Which of 10 crystals of space group R-3m that contain oxygen has a transverse speed of sound of 2.30 km/s, within 0.07 km/s? The transverse speed of sound is calculated for one candidate at a time with LDA in VASP. The mean atomic mass of each candidate is already known:

| candidate | mean atomic mass (u) |
|---|---|
| RbKSn2O3 | 58.6 |
| AlCuO2 | 30.6 |
| AlGaAu2O4 | 69.3 |
| SrCaO2 | 39.9 |
| Ca2Pt3O8 | 61.0 |
| NaInO2 | 42.5 |
| NaCoO2 | 28.5 |
| CuScO2 | 35.1 |
| Ba2Pt3O8 | 76.0 |
| AlAuO2 | 64.0 |

Among crystals of space group R-3m that contain oxygen, a higher mean atomic mass has mostly gone with a lower transverse speed of sound in earlier results. The choice of candidates follows this rule.

1. The first candidate, CuScO2, gives a transverse speed of sound of 3.15 km/s.
2. The value is too high. RbKSn2O3 is calculated next, because its mean atomic mass of 58.6 u is higher. The result is 2.31 km/s.

It is thus the crystal sought, found after two runs.